Among 12 crystals that contain arsenic, which one reaches a band gap of 1.1 eV, to within 0.2 eV? Candidates are calculated one by one with HSE06@PBE in GPAW. The crystal structures had been relaxed with PBEsol before these calculations.

For all candidates the mean atomic mass is known in advance:

```
candidate    structure  mean atomic mass (u)
InBAsP          Pmn2_1                    58
AlGa2SbAs2        Imm2                    73
Al8BiAs7          Pmm2                    59
B6SbAsP4          C222                    32
Ga2InAs3        C222_1                    80
CaAs2O6          P-31m                    32
Al3In3As2P4         Cm                    58
GaAl3As4            Cm                    56
Al2In2As3P          Cm                    67
KTlAs2F12          P-1                    39
AlGa7As8         P-4m2                    70
Al6As5P             Cm                    47
```

For crystals that contain arsenic, earlier results suggest that a higher mean atomic mass mostly goes with a smaller band gap, and the choice of candidates follows this.

I start with AlGa7As8, which gives 1.4 eV.

Too high, so I pick AlGa2SbAs2, whose mean atomic mass is higher at 73 u. Its result is 1.1 eV.

This is the crystal that was looked for, so the search ends here.